# The hunt through crystals with the half-Heusler structure for a given band gap

The search covers 10 crystals with the half-Heusler structure, looking for one with a band gap of 1.250 eV, within 0.040 eV. Each candidate is calculated separately with TPSS in VASP.

Earlier calculations give the mean nearest-neighbour distance of each candidate, as listed below.

```
candidate  mean nearest-neighbour distance (Å)
LiZnSb                                   2.749
InIrAs                                   2.689
InIrBi                                   2.834
LiZnP                                    2.477
TaFeSb                                   2.561
MgCuSn                                   2.682
NbFeSb                                   2.563
MgZnSn                                   2.768
LiZnN                                    2.120
ZrRuSb                                   2.733
```

Earlier results for crystals with the half-Heusler structure show that those with a larger mean nearest-neighbour distance mostly have a smaller band gap. This guides the choice of the next candidate.

1. We begin with LiZnSb. Its band gap comes out as 0.852 eV.
2. That is too low, so the next candidate should have a smaller mean nearest-neighbour distance: TaFeSb, at 2.561 Å. It gives 0.898 eV.
3. The result is too low. Aiming higher, we pick a candidate with a smaller mean nearest-neighbour distance, namely LiZnP with 2.477 Å, and obtain 1.277 eV.

This is the crystal the search was looking for, found after three runs.